**Picking a crystal with a set formation energy from crystals of four elements**

The aim is to find, among 9 crystals of four elements, a crystal with a formation energy of -0.305 eV/atom within 0.050 eV/atom. Candidates are calculated one after another with WC in GPAW. The table below lists the mean atomic mass of each candidate, which is already known.

```
candidate    structure  mean atomic mass (u)
BeCd2HgTe4        Pmm2                118.10
TlCu2BSe4          I-4                 82.27
K2Na2Br2O       I4/mmm                 42.85
ScGa2InO6        P-3m1                 39.52
Ga2CdSiAs4       I-42m                 72.45
RhPbAsP           P3m1                104.00
GaIn2Sb2P         Imm2                 95.64
ZrCo6Si4Ge2       P3m1                 54.03
In4Sb2AsP          I-4                101.09
```

For crystals of four elements, earlier results suggest that the mean atomic mass and the formation energy tend to rise together. Candidates with a higher mean atomic mass are therefore expected to have a higher formation energy.

We start with ScGa2InO6, which gives -2.257 eV/atom.

The value falls short of the target, so the next choice is BeCd2HgTe4, whose mean atomic mass is higher at 118.10 u. Its result is -0.288 eV/atom.

This is the crystal that was sought, and no further candidates need to be checked.